The aim here is to find, among 13 crystals that contain iodine, one with a band gap of 2.8 eV to within 0.1 eV. Each candidate is calculated in turn using revTPSS in VASP. Each candidate's mean nearest-neighbour distance has been calculated before, and the values are gathered here.

```
candidate          mean nearest-neighbour distance (Å)
BaSrIN (R3m)                                    2.9154
Cs2SnI6 (Fm-3m)                                 3.1706
CuI (zinc blende)                               2.5947
CsPbI2Cl (Pmmm)                                 3.2554
Ti2PI (P-6m2)                                   2.5831
CsRbPtI6 (F-43m)                                2.9918
NaI (rock salt)                                 3.2423
CsSnI2Cl (Pmmm)                                 3.2067
CsCdI2Cl (Pmmm)                                 3.0578
RbPbI2Br (Pmmm)                                 3.3046
TlI (Cmcm)                                      3.3682
Cs2PtI6 (Fm-3m)                                 3.0007
Cs2YAgI6 (Fm-3m)                                3.2635
```

Looking at earlier results for crystals that contain iodine, a larger mean nearest-neighbour distance usually comes with a larger band gap. The search makes use of this.

The search opens with CsCdI2Cl, and its band gap is 1.9 eV.

That is too low, so we turn to a crystal with a larger mean nearest-neighbour distance: Cs2YAgI6, whose mean nearest-neighbour distance is 3.2635 Å. It gives 2.8 eV.

This is the crystal we were looking for, so the search stops here.